Out of 13 crystals that contain tin, we wanted the one whose minimum direct gap is 2.2 eV, give or take 0.1 eV. Each candidate was calculated in turn with PBEsol, using PySCF. The structures were not relaxed with the same method. That step had been done with PBE beforehand. The mean atomic mass of every candidate was known beforehand. Here it is:

```
candidate	mean atomic mass (u)
SnO2 (P3_221)	50.24
SnPb5Se2S4 (C2/m)	120.07
HfSi2SnO8 (I-4m2)	40.11
ZrTiSn2O6 (P4mm)	47.25
BaSnO3 (cubic perovskite)	60.81
Si5Sn3 (C2/c)	62.07
SnO2 (P4_2/nmc)	50.24
TiSnPb2O6 (P4/mmm)	67.70
Rb2SnCl6 (Fm-3m)	55.82
SnO2 (P6_222)	50.24
Cs2Sn2Br3Cl3 (P4mm)	84.93
Sr2TiSnO6 (P4/mmm)	43.78
SnO2 (P4_2/mnm)	50.24
```

The choice is guided by earlier results for crystals that contain tin: in those, a higher mean atomic mass mostly came with a smaller minimum direct gap.

The search begins with Cs2Sn2Br3Cl3. Its minimum direct gap is 0.7 eV. Too low, so the next choice is a crystal whose mean atomic mass is lower. That is ZrTiSn2O6, at 47.25 u, and it comes out at 2.3 eV. That is close enough to 2.2 eV, so the search stops with this crystal.